A target density among crystals that contain cobalt

This search covers 11 crystals that contain cobalt. The goal is a density of 8.96 g/cm³, within 0.20 g/cm³. Each candidate is calculated in turn with r2SCAN in the unnamed plane-wave code. For every candidate, the mean atomic mass is already available. The list follows.

<table>
<tr><th>candidate</th><th>mean atomic mass (u)</th></tr>
<tr><td>VAlCo2 (Heusler)</td><td>49</td></tr>
<tr><td>TiCo2Si2 (I4/mmm)</td><td>44</td></tr>
<tr><td>Co3Ni2Si10 (R-3m)</td><td>38</td></tr>
<tr><td>AlCo (P2_13)</td><td>43</td></tr>
<tr><td>TiAl2Co (Heusler)</td><td>40</td></tr>
<tr><td>MnFe2Co2Ni7 (P2/m)</td><td>58</td></tr>
<tr><td>MnCoF6 (R-3)</td><td>28</td></tr>
<tr><td>FeCoSi4 (Imma)</td><td>38</td></tr>
<tr><td>Al2CoIr (Heusler)</td><td>76</td></tr>
<tr><td>TiCo2RuSi8 (Pmm2)</td><td>41</td></tr>
<tr><td>HfCo2Si2 (I4/mmm)</td><td>71</td></tr>
</table>

Earlier results for crystals that contain cobalt show a trend. Those with a higher mean atomic mass mostly have a higher density. This trend guides the choice of candidates. For FeCoSi4, the first candidate, the density is 4.98 g/cm³. This is too low. So a crystal with a higher mean atomic mass is next: MnFe2Co2Ni7, with 58 u. It gives 8.76 g/cm³. This crystal is the one that was searched for.